### Search over pressure for a target minimum direct gap of Li2TaNbO6 (Fm-3m)

Calculations with r2SCAN in VASP 6.6.1 are used to find the pressure at which the minimum direct gap of Li2TaNbO6 (Fm-3m) comes to 2.45 eV, within 0.01 eV. Only the settings 0, 2.5, 5, 7.5 and 10 GPa are available for the runs.

A first run was made at 0 GPa, giving 2.42 eV. As the value from the first run, made at the edge of the available settings, was too low, only settings on one side are left to be considered. The run with 5 GPa gives 2.48 eV. According to a straight line through the last two points, the target lies at about 2.5 GPa. A run at the nearest setting, 2.5 GPa, yielded 2.45 eV. As the target is reached within the tolerance, the search is stopped. Three runs were made in all.